Tin-doped crystals screened by gap between filled and empty levels

Calculations with HSE06 in the unnamed plane-wave code were made for one candidate after another, to find among 12 tin-doped crystals one with a gap between filled and empty levels of 6.17 eV within 0.20 eV.

The distance to the site's neighbours of each candidate was known from earlier calculations and is listed in the table below.

```
candidate,crystal structure,defect,mean distance to neighbours (Å)
SiO2,P3_221,"Sn-doped, cell of 27 atoms",1.9118
ZnGeSb2,I-42d,"Sn-doped, cell of 32 atoms",2.6435
SiS2,I-42d,"Sn-doped, cell of 48 atoms",2.3970
SiGe9,I-4,"Sn-doped, cell of 40 atoms",2.5935
Ga2TeSe2,I4_1md,"Sn-doped, cell of 40 atoms",2.7839
Ga4CdSb4Se,R3m,"Sn-doped, cell of 30 atoms",2.6379
Hf2CN4,P-3m1,"Sn-doped, cell of 28 atoms",2.0627
SrAgBiSe3,P2_1/m,"Sn-doped, cell of 24 atoms",2.8931
Sr2ZnSb2,Ibam,"Sn-doped, cell of 30 atoms",2.7125
ZnSe,wurtzite,"Sn-doped, cell of 36 atoms",2.8326
Na3InP2O8,C2/m,"Sn-doped, cell of 56 atoms",1.9267
CaV2O6,C2/m,"Sn-doped, cell of 27 atoms",1.9937
```

Earlier results for tin-doped crystals had shown that those with a larger distance to the site's neighbours mostly had a smaller gap between filled and empty levels. This guided the choice of candidates.

First, Sn-doped SiS2 was calculated, giving 3.95 eV. Since the value was below the target, the search moved to a smaller distance to the site's neighbours with Sn-doped CaV2O6, at 1.9937 Å, which gave 2.70 eV. Against the rule of thumb, the result for Sn-doped CaV2O6 lay further from the target than before. The distance to the site's neighbours thus did not account for everything, and the search proceeded. A result that low called for a smaller distance to the site's neighbours. The next candidate, Sn-doped SiO2, with a distance to the site's neighbours of 1.9118 Å, gave 6.16 eV. This crystal was the one sought, and no further candidates were examined.